Target: a minimum direct gap of 0.7 eV, tolerance 0.1 eV, among 13 crystals that contain aluminium. The calculations use LDA in CP2K 2026.2 and treat one candidate at a time. The table lists the formation energy of every candidate, taken from earlier calculations.

```
candidate    structure  formation energy (eV/atom)
Al2GaInN4        P-42m                       -1.08
AlInCu2O4         R-3m                       -1.70
YAl2GaN4         P-42m                       -1.37
Al4Sb3As           R3m                       -0.24
ZnAlGaSe4          I-4                       -0.73
MgAlGa3CdO8        R3m                       -2.33
AlGa2As3          Imm2                       -0.38
Al4InSb5           R3m                       -0.17
AlBN2            P-4m2                       -1.38
AlGa3Sb4            Cm                       -0.15
Al3P2N           I-4m2                       -0.78
ScAlTe3           P3m1                       -0.64
AlGaO3          I4/mcm                       -2.32
```

For crystals that contain aluminium, earlier results link a higher formation energy to a smaller minimum direct gap in most cases. The search uses this to pick candidates.

For Al3P2N, the first candidate, the calculation gives 0.9 eV. The value is too high. Next comes ScAlTe3, with a higher formation energy of -0.64 eV/atom, and it gives 0.6 eV. That is within the tolerance, so this crystal is the one sought. The search stops here.